## Matching a target formation energy within a set of crystals that contain sulfur

In this protocol the formation energy of 12 crystals that contain sulfur is calculated one crystal after the other with PBE+D3(BJ) in Quantum ESPRESSO until one of them reaches -0.704 eV/atom within 0.020 eV/atom.

The candidates are listed below together with their mean atomic mass, which is known beforehand.

```
candidate	mean atomic mass (u)
Hg6SeS5 (P3m1)	120
Ga4TeSeS2 (R3m)	69
ZnS (NiAs type)	49
GaInS2 (P-6m2)	62
GeSnSe2S2 (Pm)	69
GaIn2Se2S (Cm)	82
ZnCd2HgSe2S2 (R3m)	89
BiS2 (C2/m)	91
In4Sb4Te10SeS (P1)	117
BaBiS2F (P4/nmm)	86
In2Se2S (P3m1)	84
LiGaSeS (P3m1)	47
```

The choice of candidate follows a trend seen in earlier results for crystals that contain sulfur: where the mean atomic mass is higher, the formation energy is mostly higher as well. The calculation for GeSnSe2S2, the first candidate, yields -0.317 eV/atom. The result is above the target, so we continue with LiGaSeS, a candidate with a lower mean atomic mass (47 u), and obtain -0.703 eV/atom. After two runs, LiGaSeS is found to meet the target of -0.704 eV/atom, with a value of -0.703 eV/atom.